This search asks which of 10 crystals that contain vanadium has a formation energy of -2.05 eV/atom to within 0.05 eV/atom. Candidates are calculated one by one with PBEsol, using VASP.

For each candidate the mean nearest-neighbour distance is already known from earlier calculations:

<table>
<tr><th>candidate</th><th>structure</th><th>mean nearest-neighbour distance (Å)</th></tr>
<tr><td>VFeN2</td><td>P-4m2</td><td>1.8499</td></tr>
<tr><td>V4GeSn3H4</td><td>P-6m2</td><td>2.1311</td></tr>
<tr><td>VPt</td><td>CsCl type</td><td>2.6653</td></tr>
<tr><td>Ti3V3Si2C4</td><td>P3m1</td><td>2.1446</td></tr>
<tr><td>Ta2VC3</td><td>C2/m</td><td>2.1519</td></tr>
<tr><td>VNiPt</td><td>C2/c</td><td>2.5812</td></tr>
<tr><td>VAl2Ge</td><td>P4/mmm</td><td>2.7073</td></tr>
<tr><td>VInO4</td><td>I4_1/a</td><td>1.8158</td></tr>
<tr><td>ZrTaVN3</td><td>P-6</td><td>2.0962</td></tr>
<tr><td>VNiPt</td><td>P4/mmm</td><td>2.3860</td></tr>
</table>

Earlier results for crystals that contain vanadium show that those with a larger mean nearest-neighbour distance mostly have a higher formation energy. This guides the choice of candidates. We start with VNiPt (C2/c), which gives -0.45 eV/atom. The result is above the target. Next is VFeN2, with a smaller mean nearest-neighbour distance of 1.8499 Å, which gives -0.64 eV/atom. Since the value is too high, we move to VInO4, which has a smaller mean nearest-neighbour distance (1.8158 Å). The result is -2.08 eV/atom. This crystal meets the target of -2.05 eV/atom, so the search stops after three runs.